This section determines the share of O replaced by Se at which the volume per atom of MgZnO2 (P-6m2) reaches 23.1 Å³, within 0.6 Å³. The answer is obtained from MACE-MPA-0+D3(BJ) calculations in MACE 0.3.16. The available runs are restricted to the settings 0, 16.7, 66.7, 83.3 and 100 %.

Starting at 0 %, the calculation returns 11.3 Å³. Because the initial run was made at the extreme setting and its value was too low, the search could continue in one direction only. At 16.7 % the value is 13.1 Å³. The direction of the last step was correct, but the target was not reached. Continuing to 66.7 % gives 19.1 Å³. The last change went the right way but fell short, so the next run is made further on, at 83.3 %. It gives 21.1 Å³. From the last two runs, a linear estimate puts the target at approximately 100 %. The next run is therefore at 100 %, the nearest setting available, and gives 23.1 Å³. The value is within the tolerance of the target, so the search stops here, after five runs in total.